Among 10 crystals of two elements, a crystal with an elastic constant C12 of 149.8 GPa, within 5.0 GPa, was sought. Candidates were calculated one after another with PET-OMat-S in UPET. Earlier calculations had provided the volume per atom for every candidate. These values are given in the following table.

| candidate | structure | volume per atom (Å³) |
|---|---|---|
| LaO | rock salt | 17.19 |
| Ru2P | antifluorite | 14.18 |
| Mg2Pt | antifluorite | 20.67 |
| ScPd5 | F-43m | 16.74 |
| Ni3Ru | Cu3Au type | 11.66 |
| ZrHf | WC type | 22.90 |
| TiGa12 | Im-3 | 18.04 |
| SiBi7 | Pm-3m | 33.32 |
| Cd2Pb | antifluorite | 30.72 |
| Co3Cu | P-6m2 | 11.07 |

Among crystals of two elements, earlier results had shown that a larger volume per atom was mostly accompanied by a lower elastic constant C12. I used this to choose the next candidate.

Starting with Ni3Ru, the elastic constant C12 was found to be 172.9 GPa. The result was too high. A candidate with a larger volume per atom was therefore chosen, Ru2P at 14.18 Å³, and it gave 151.7 GPa. This was the crystal that had been sought, and the search ended there.